Worked exercise: searching crystals of four elements for a given band gap

There are 10 candidates, all of them crystals of four elements. We want one with a band gap of 1.13 eV, accurate to 0.09 eV. The calculations use PBEsol, run in the unnamed code.

For each candidate, the formation energy is known from earlier work. We list them here.

```
candidate   structure  formation energy (eV/atom)
AlGa2InO6       P-3m1                       −2.04
AlGa4InSb6         R3                       −0.10
Ba2HfPbO6      P4/mmm                       −2.59
Zr2TaC2N         P3m1                       −1.13
Ca3Au3Sb2P        P-6                       −0.81
Ti2SiGeO8        Immm                       −2.66
Hf6Al2CN         C2/m                       −0.83
Ti2GeSnO6      P4/mmm                       −2.17
HfSiSn2O8          P2                       −2.35
ZrNbV2N4       P4/mmm                       −1.26
```

For crystals of four elements, earlier results link the formation energy to the band gap. A higher formation energy mostly comes with a smaller band gap. The search follows this trend. The search begins with Ba2HfPbO6, which gives 0.53 eV. This is too low. So we choose a crystal with a lower formation energy: Ti2SiGeO8, with −2.66 eV/atom. It gives 1.18 eV. The result agrees with the target 1.13 eV within the tolerance. The search ends with this crystal after two runs.